Finding the biaxial strain in the (0001) plane at which Si5PbN8 (R-3m) reaches a target strain normal to the plane

At which biaxial strain in the (0001) plane does the strain normal to the plane of Si5PbN8 (R-3m) come to 0.762 %, within 0.080 %? Calculations with GFN1-xTB, run in tblite, are used to settle this. No runs can be made between the listed settings, which are -1.5, -0.75, +0.75 and +1.5 %.

The initial run is made at −0.75 % and returns 0.373 %.
It is known that a crystal that is stretched in a plane usually gets thinner across it. With the value so far too low, the workflow continues on the side this indicates and calculates −1.5 %, which yields 0.757 %.
This result lies within the tolerance around the target of 0.762 %, so the search stops here after two runs.